### Searching crystals that contain titanium for a target elastic constant C11

The question here is which of 8 crystals that contain titanium has an elastic constant C11 of 214.9 GPa, within 9.0 GPa, with the elastic constant C11 calculated for one candidate at a time at the PET-OMat-S level in UPET 0.3.1. The formation energy of each candidate is known from earlier calculations and is listed in the following table.

```
candidate   structure  formation energy (eV/atom)
TiMoC            P3m1                     −0.5132
TiCrB           P-62m                     −0.4468
ZrHf2Ti2N5        R3m                     −1.7720
Ti3CrMoN5        I4mm                     −1.2009
Ti4AlCoN2       P-6m2                     −1.0863
Ti3P2S3         P-62m                     −0.8832
Ti2AlMo        P4/mmm                     −0.3419
Zr2Ti5C3N4        R3m                     −1.3712
```

The choice of candidates was guided by earlier results for crystals that contain titanium, in which a higher formation energy is mostly accompanied by a lower elastic constant C11. The search starts with Ti4AlCoN2, for which the calculation gives 295.5 GPa. Too high a result leads next to TiMoC, whose formation energy of −0.5132 eV/atom is higher, and the calculation gives 393.4 GPa. The value for TiMoC departs from the target rather than approaching it, a reminder that the formation energy is not the only factor involved. As the result exceeds the target, the search turns to a crystal with a higher formation energy, namely Ti2AlMo (−0.3419 eV/atom), and obtains 210.4 GPa. This crystal is therefore the one that was sought, and the search ended there.